To find the strain along a shortest lattice vector under uniaxial stress at which BiIO (single layer) has an electron affinity of 4.98 eV, within 0.01 eV, a series of LDA calculations was run in Quantum ESPRESSO 7.5. Only the settings 0, +1, +2 and +3 % were available for the runs.

The search begins at +3 %, with a result of 5.04 eV. The opening run sat at one end of the available settings, and the value it produced was too high. The remaining candidates all lie on one side, so +1 % comes next. Its result is 4.93 eV. According to a straight line through the previous two runs, the target lies at about +1.9 %. At +2 %, the setting closest to this, the calculation gives 4.98 eV. This is within the tolerance of the target, so the search ends here.

The following table gathers every run from the preceding description, in chronological order.

```
strain (%)  electron affinity (eV)
3                             5.04
1                             4.93
2                             4.98
```